### Finding the biaxial strain in the (0001) plane that gives TiSn3Se4S4 (P3m1) a chosen in-plane stress

The aim here is to find the biaxial strain in the (0001) plane at which the in-plane stress of TiSn3Se4S4 (P3m1) reaches -1.2 GPa, to within 0.2 GPa. This was done with calculations using PBE+D3(BJ) in VASP. It should be said that runs could only be carried out at -1.5, -0.75, +0.75 and +1.5 %, and no intermediate settings were considered.

Starting at -1.5 % gives a value of -2.2 GPa. It is known that more stretching needs more tensile stress. As the result up to this point was too low, this pointed towards -0.75 %, which gave -1.1 GPa. As this falls within the tolerance, no further runs were needed. If the runs are interpolated, a value of exactly -1.2 GPa would occur at roughly -0.818 %.